I wanted to find out which of 10 crystals of space group Amm2 that contain carbon had a band gap of 1.5 eV, within 0.1 eV. The candidates were calculated one at a time with GFN1-xTB in tblite.

For each candidate, the mean nearest-neighbour distance was known from earlier calculations. The values were as follows.

```
candidate  mean nearest-neighbour distance (Å)
GeC7                                    1.5942
SiC7                                    1.6018
TiSi3C4                                 1.9257
HfSi3C4                                 1.9531
Ge5C3                                   2.0292
Si3PbC4                                 1.9562
Si5SnC2                                 2.0992
Si3SnC4                                 1.9302
GeSnC14                                 1.6228
ZrSi3C4                                 1.9569
```

The choice was guided by earlier results for crystals of space group Amm2 that contain carbon, in which a larger mean nearest-neighbour distance was mostly found together with a smaller band gap.

The first calculation was for Ge5C3, and the result was 0.0 eV.

Because the result was too low, the search turned to a smaller mean nearest-neighbour distance. Si3SnC4, with a mean nearest-neighbour distance of 1.9302 Å, gave 1.6 eV.

This was the crystal that was being looked for, so the search ended.